Target density of states near the Fermi level: candidates among crystals of space group R-3m that contain ruthenium

We search 12 crystals of space group R-3m that contain ruthenium for a density of states near the Fermi level of 0.937 states/eV per atom, allowing 0.040 states/eV per atom. The density of states near the Fermi level of each candidate is computed separately with PBEsol in VASP. The following table gives the known mean atomic mass for all candidates.

| candidate | mean atomic mass (u) |
|---|---|
| AlRuN2 | 39.02 |
| Ru6GeAs | 94.25 |
| PdRuSi4 | 53.30 |
| V2CoRuSi2 | 53.01 |
| MnRu3 | 89.54 |
| Ir3Ru4 | 140.13 |
| Ru3Sn2 | 108.13 |
| Cu4Ru | 71.05 |
| Co2RhRu | 80.46 |
| CoNi2Ru | 69.35 |
| AlRu | 64.03 |
| TiRuSi4 | 43.55 |

Candidates are chosen using a trend seen in earlier results for crystals of space group R-3m that contain ruthenium. Those with a higher mean atomic mass mostly show a higher density of states near the Fermi level.

We begin with Co2RhRu, which gives 1.387 states/eV per atom. To bring the value down, the next candidate has a lower mean atomic mass. This is V2CoRuSi2 at 53.01 u, giving 0.971 states/eV per atom. That meets the target of 0.937 states/eV per atom within the tolerance. The search ends here, after two runs.